Pressure needed for a chosen volume per atom in AlN (rock salt)

Goal: find the pressure that gives AlN (rock salt) a volume per atom of 8.43 Å³, to within 0.01 Å³. Each run is a PBE calculation in SIESTA 5.4.2. Calculations exist for 0, 1.5, 3 and 6 GPa and for no other settings.

At 0 GPa, the first run gives 8.48 Å³. The value so far is too high. Since pressure lowers the volume per atom, the next setting is 3 GPa. It gives 8.39 Å³.

A straight line through the last two points gives about 1.7 GPa. The nearest available setting is 1.5 GPa. It yields 8.43 Å³. The result meets the tolerance. We stop here.

The following table gives every run in sequence.

| pressure (GPa) | volume per atom (Å³) |
|---|---|
| 0 | 8.48 |
| 3 | 8.39 |
| 1.5 | 8.43 |